We have 11 crystals of space group Pmm2 that contain cobalt. We want one whose Debye temperature is 409.53 K, give or take 6.00 K. The Debye temperature comes from EAM calculations in LAMMPS, one crystal after another.

Each candidate's volume per atom has been calculated before. The values are listed below.

| candidate | volume per atom (Å³) |
|---|---|
| Fe8Co4NiPd3 | 12.232 |
| Fe3Co4Ni4Pt | 11.335 |
| Co3Ni3Cu2 | 11.201 |
| FeCoNi | 11.221 |
| CoNi2Cu | 11.171 |
| CoNi2Pd | 12.155 |
| Fe3Co5 | 11.265 |
| FeCo7 | 11.155 |
| CoAg3 | 15.723 |
| Co3Ni2Pt3 | 12.229 |
| CoAgAu2 | 15.519 |

Earlier results for crystals of space group Pmm2 that contain cobalt show that a larger volume per atom mostly goes with a lower Debye temperature. This guides the choice.

We calculate CoNi2Cu first. It gives 433.28 K.

The result is above the target. Next: a crystal with a larger volume per atom, namely CoNi2Pd (12.155 Å³). Result: 341.60 K.

From a straight line through the two most recent points, a volume per atom of about 11.426 Å³ is expected to meet the target. Among those left, Fe3Co4Ni4Pt (11.335 Å³) is nearest, and its result is 352.69 K.

Too low. We move to a smaller volume per atom and pick Co3Ni3Cu2, whose volume per atom is 11.201 Å³. This gives 422.65 K.

Too high. We move to a larger volume per atom and pick Fe3Co5, whose volume per atom is 11.265 Å³. This gives 412.30 K.

This crystal meets the target of 409.53 K. The search ends after five runs.